Aim: find the strain along [1-100] under uniaxial stress at which TaWTeSe3 (P3m1) has a volume per atom of 22.39 Å³, within 0.02 Å³. Method: rev-vdW-DF2, run in VASP 6.6.1. The choice is restricted to -1, 0, +1 and +2 %.

At 0 %, the first calculation gives 22.53 Å³.

-1 % is tried next because the value so far is too high and stretching a crystal usually gives it more volume. The result is 22.40 Å³.

This lies close enough to the target of 22.39 Å³, and the search stops after two runs.